**CaZrO3 (cubic perovskite): setting the mean nearest-neighbour distance by pressure**

We look for the pressure that gives CaZrO3 (cubic perovskite) a mean nearest-neighbour distance of 2.2112 Å, to within 0.0010 Å. Each run is a PET-OMAD-S calculation in UPET. For this search, the available settings are 0, 1.5, 3 and 6 GPa. Values in between cannot be calculated.

The first run, at 0 GPa, gives 2.2172 Å.

Our value is too high. Because pressure usually brings the atoms closer together, the search moves toward 1.5 GPa. That run gives 2.2106 Å. It meets the tolerance. In total the search took two runs.